GFN1-xTB calculations in tblite 0.8.0 locate the biaxial strain in the (11-20) plane that gives B2PN (R3m) a volume per atom of 8.855 Å³, within 0.020 Å³. The setup permits calculations at -0.8, 0, +0.8 and +1.6 % and at no other settings.

A first calculation at 0 % returns 8.972 Å³. The current result is too high, and stretching a crystal usually gives it more volume. The search therefore tries -0.8 % next and obtains 8.861 Å³. The result lies within the tolerance, which ends the search after two runs.